The target is a mean nearest-neighbour distance of 1.40 Å, with a tolerance of 0.03 Å. There are 13 crystals of space group Pm that contain nitrogen to choose from. Each mean nearest-neighbour distance comes from a PET-OMat-S calculation in UPET 0.3.1. For every candidate, the mean atomic mass is already available. The list follows.

```
candidate     mean atomic mass (u)
Si5PbN8                       32.8
Ga3In3As5N                    78.5
KNaH4N2                       11.8
ZnAl2SnN4                     36.8
Si3Ge3N8                      29.6
Zr3Hf3C2N2                    86.1
Al2Ga4P3N3                    39.0
HfTiN                         80.1
GeSn2N4                       52.3
Si3C3N8                       16.6
Ga10As4PN5                    54.9
Al2In3AsP2N2                  56.3
Zr2TaNbC2N2                   63.5
```

For crystals of space group Pm that contain nitrogen, earlier data link mean atomic mass and mean nearest-neighbour distance. A higher mean atomic mass mostly comes with a larger mean nearest-neighbour distance. The search follows this link.

The search starts with Al2In3AsP2N2. The result is 2.21 Å.

This lies above the target. Next is KNaH4N2, whose mean atomic mass is lower, at 11.8 u. Its result is 1.41 Å.

This crystal is the one that was searched for.